This search concerns MgZnO2 (Pmn2_1) and its volume per atom. The target is 12.92 Å³, with a tolerance of 0.01 Å³. The setting to vary is the biaxial strain in the (001) plane, and the runs use SevenNet-l3i5 in SevenNet. The available settings are limited to -1, -0.5, 0, +0.5 and +1 %.

We begin with a run at 0 %. This gives 12.88 Å³. At this point the value is too low. The relevant fact is that stretching a crystal usually gives it more volume. This points to +1 % as the next setting. The run gives 12.96 Å³. By a linear estimate, the target lies at about +0.50 %. We take the nearest available setting, +0.5 %. The result is 12.92 Å³. This is within the tolerance of the target. The search stops here.

The table below lists all runs described above, in the order in which they were made.

| strain (%) | volume per atom (Å³) |
|---|---|
| 0 | 12.88 |
| 1 | 12.96 |
| 0.5 | 12.92 |